Memo: biaxial strain in the (001) plane needed to reach a target mean nearest-neighbour distance for Nb2SbAsO10 (Pm)

This memo reports a search for the biaxial strain in the (001) plane at which Nb2SbAsO10 (Pm) has a mean nearest-neighbour distance of 1.9137 Å, to within 0.0010 Å. All runs use PBE in VASP. Runs are available only at 0, +1.2, +2.4 and +3.6 %.

A first calculation at 0 % returns 1.8880 Å.

Current result: too low. It is known that stretching a crystal usually moves its atoms apart. That points to +2.4 %, which gives 1.9055 Å.

From the last two points, a linear estimate places the target at about +3.5 %. The run at +3.6 %, the closest setting, returns 1.9142 Å.

This lies within tolerance of the target of 1.9137 Å, and the search ends after three runs.